Among 12 crystals that contain bismuth, you look for a band gap of 1.47 eV, with a tolerance of 0.10 eV. The calculations run one by one in FLEUR with LDA. Before these calculations, another method, PBE+D3(BJ), relaxed the structures.

You start from the known mean atomic masses of the candidates, listed below.

```
candidate           mean atomic mass (u)
BiCl3 (P-31m)                      78.83
BiSbAs2Cl2 (P-6m2)                 91.91
Bi4TeSeS4 (Cm)                    117.07
BiTe (P-3m1)                      168.29
Bi2IBrO2 (P4mm)                   109.46
TaBi2SbI2 (P-6m2)                 162.41
CuBiTe2 (P-4m2)                   131.93
Bi3SbS6 (R3m)                      94.11
Bi4Te3 (C2/m)                     174.10
LaBiTe2O (P4/nmm)                 123.82
Cd2Bi2BrClO4 (Pm)                  82.21
AlBiO3 (R3c)                       56.79
```

For crystals that contain bismuth, previous calculations show that mean atomic mass and band gap mostly move in opposite directions. A higher mean atomic mass thus points to a smaller band gap, and we choose accordingly. The search begins with BiCl3. The calculation yields a band gap of 2.85 eV. Too high, so you choose LaBiTe2O, whose mean atomic mass is higher at 123.82 u. The calculation gives 0.48 eV. A linear estimate from the last two results points to a mean atomic mass near 105.03 u. The closest remaining candidate is Bi2IBrO2 (109.46 u), which yields 1.44 eV. That matches the target of 1.47 eV, and the search ends after three runs.